### Matching a wanted minimum direct gap among crystals that contain chlorine

Among 13 crystals that contain chlorine, one is sought whose minimum direct gap is 3.87 eV, within 0.20 eV. Each candidate is calculated in turn, using HSE06@PBE in GPAW 26.7.0. Before these calculations, the structures were relaxed with PBE. The table below lists the mean atomic mass of each candidate. These values are already known.

```
candidate     structure  mean atomic mass (u)
In3ICl2           P-6m2                 90.38
CsClO4            F-43m                 38.73
CsRbPtBr3Cl3        R3m                 84.39
In4Br3Cl           Cmmm                 91.81
K2PdCl4          P4/mmm                 46.63
CsPbI2Cl           Pmmm                125.87
LaBe2N2Cl         P-6m2                 36.73
LaYBr3Cl3           P-6                 71.73
Ag2BrCl          P4/mmm                 82.77
Cs2LiYCl6         Fm-3m                 57.44
BaCdCl2F2          R-3m                 59.77
CsRb3Br2Cl2      I4/mmm                 77.50
CsRb3ICl3         Pm-3m                 77.82
```

Earlier work on crystals that contain chlorine gives a rule. A higher mean atomic mass mostly means a smaller minimum direct gap. The search follows this rule.

The first calculation is for LaYBr3Cl3. Its minimum direct gap is 5.68 eV.

Since this is too high, In3ICl2 is chosen next. Its mean atomic mass, 90.38 u, is higher. It gives 1.65 eV.

On a straight line through the last two points, the target lies at a mean atomic mass of about 80.11 u. CsRb3ICl3, with 77.82 u, is nearest among those left. Its result is 5.38 eV.

By a linear estimate, the target needs a mean atomic mass of about 82.90 u. Among the remaining crystals, Ag2BrCl is closest (82.77 u). It gives 3.85 eV.

The value is close enough to 3.87 eV. This crystal is therefore the answer.